## Search over biaxial strain in the (100) plane for a chosen volume per atom of Al5Cu3Ag2 (Cm)

Using PBEsol in VASP, I search for the biaxial strain in the (100) plane that gives Al5Cu3Ag2 (Cm) a volume per atom of 14.716 Å³, with a tolerance of 0.020 Å³. In this workflow I am limited to the settings -2.4, -1.6, -0.8 and 0 %.

At 0 %, the first calculation yields 15.034 Å³. At this point the result was too high. It is known that stretching a crystal usually gives it more volume, so the next run used -0.8 % and gave 14.881 Å³. The straight line through the last two results crosses the target at about -1.66 %. At the nearest setting, -1.6 %, I get 14.726 Å³. The value is within the tolerance, which completes the search in three runs.